Screening crystals that contain ruthenium for a target mean nearest-neighbour distance

Which of these 12 crystals that contain ruthenium has a mean nearest-neighbour distance of 1.98 Å, within 0.03 Å? I calculated the mean nearest-neighbour distance one candidate at a time with PET-OMAD-S in UPET.

For reference, the mean atomic mass of each candidate, known beforehand:

| candidate | mean atomic mass (u) |
|---|---|
| TiNbRu2 (Pmma) | 86 |
| Co2RuSi3 (P4/mmm) | 51 |
| LiZn2Ru (Heusler) | 60 |
| RuMoSi (half-Heusler) | 75 |
| CuAgRu (I4mm) | 91 |
| RuSiO4 (Cmmm) | 32 |
| Ti3RuOs2 (P-3m1) | 104 |
| In2Ru (Fddd) | 110 |
| LaRu3Ge2 (P6/mmm) | 98 |
| RuO2 (Pa-3) | 44 |
| PtIrRuMo3 (Amm2) | 129 |
| TiRuTe (half-Heusler) | 92 |

The choice leans on earlier results for crystals that contain ruthenium, where a higher mean atomic mass has mostly meant a larger mean nearest-neighbour distance.

The first run is for PtIrRuMo3: 2.71 Å. Too high. Going to a lower mean atomic mass, I picked LiZn2Ru (60 u), which gives 2.57 Å. That's too high, so next is a crystal with a lower mean atomic mass: RuSiO4, at 32 u. It gives 1.81 Å. A linear estimate from the two most recent results suggests a mean atomic mass of approximately 38 u. The nearest remaining candidate is RuO2, with 44 u, which yields 1.97 Å. That matches the target of 1.98 Å, and the search is done after four runs.